This search runs through 10 crystals that contain germanium, one LDA calculation in SIESTA at a time, until a density of 6.568 g/cm³, within 0.200 g/cm³, turns up.

The mean atomic mass of every candidate is already known, as the table below lists.

```
candidate,structure,mean atomic mass (u)
Ga2Ge2Te5,R3m,103
Ta3Ge2Pb3C4,P3m1,113
Li2WGeO6,R-3,37
TiPdSiGe,Pmn2_1,64
CdGeO3,R-3c,47
CoPtSiGe,P4mm,89
Ni2PdIrGe4,Pm,88
GeSb2S4,I-4m2,63
Si6Ge5C,P31m,45
GeS2,Pa-3,46
```

For crystals that contain germanium, earlier results link the two properties: where the mean atomic mass is higher, the density is mostly higher too. That pattern steers the search.

For Ta3Ge2Pb3C4, the first candidate, the calculation returns 10.040 g/cm³.

Since the value lies above the target, we choose Ni2PdIrGe4 for its lower mean atomic mass, 88 u. Its result is 10.316 g/cm³.

Ni2PdIrGe4 goes the wrong way, which shows that the mean atomic mass alone does not decide the outcome. We carry on. Since the value lies above the target, we choose CdGeO3 for its lower mean atomic mass, 47 u. Its result is 7.583 g/cm³.

That is too high, so we pick a crystal with a lower mean atomic mass: Li2WGeO6, with 37 u. It gives 6.482 g/cm³.

This crystal fits the target, and the search finishes after four runs.